## Dependence of the volume per atom of SiGe5 (P-3m1) on biaxial strain in the (0001) plane, with a search for a set value

For SiGe5 (P-3m1), the biaxial strain in the (0001) plane is sought at which the volume per atom comes to 21.877 Å³, with a tolerance of 0.060 Å³. Each run uses r2SCAN as implemented in VASP 6.6.1. The available runs are restricted to the settings -3, -2, -1 and 0 %.

The first run, at -2 %, gives 21.502 Å³. It is known that stretching a crystal usually gives it more volume. With the present value too low, the appropriate next setting is -1 %, and it gives 21.881 Å³. This meets the target within the tolerance, and the search is concluded.